Among 12 crystals that contain hafnium, one with a band gap of 5.4 eV, within 0.2 eV, is wanted. Calculations with WC in Quantum ESPRESSO 7.5 treat one candidate at a time. The structures used here come from an earlier relaxation with PBEsol.

The candidates and their known mean atomic masses appear in the table.

```
candidate    structure  mean atomic mass (u)
ZrHfSe4           Cmmm                  97.6
Li8HfO6            R-3                  22.0
Hf2TaGeO8         Pmm2                  61.5
HfNbPb2O6       P4/mmm                  78.2
HfTaPb2O6       P4/mmm                  87.0
SrHfS3            P4mm                  72.5
Zr4HfO10        I4/mmm                  46.9
ZrHfTiPb3O9       P3m1                  72.2
Ca2HfSnO6         Amm2                  47.3
HfSiO4              P2                  45.1
HfRu         CsCl type                 139.8
SrHfN2            R-3m                  73.5
```

Among crystals that contain hafnium, a higher mean atomic mass has in earlier results mostly gone together with a smaller band gap. The search draws on this tendency. We begin with HfSiO4, which gives 4.8 eV. The result falls short of the target. We therefore turn to Li8HfO6, whose mean atomic mass of 22.0 u is lower. Its value is 5.5 eV. The tolerance is satisfied. The search ends with this crystal.